We look for the thickness of a film with (001) faces that brings the electron affinity of SrO (rock salt) to 0.80 eV, allowing a deviation of 0.01 eV. Each run uses PBE in CP2K. Keep in mind that the crystal can be computed at 7.8, 10.4, 13 and 15.6 Å only.

At 15.6 Å, the first calculation gives 0.77 eV. Next comes 10.4 Å, which gives 0.83 eV. It is chosen because the first run, made at the extreme setting, gave a value that was too low, so only settings on the opposite side are left to try. The results at 10.4 Å and 15.6 Å enclose the target. A run at 13 Å, in between, gives 0.80 eV. This is within the tolerance of the target, so the search ends here.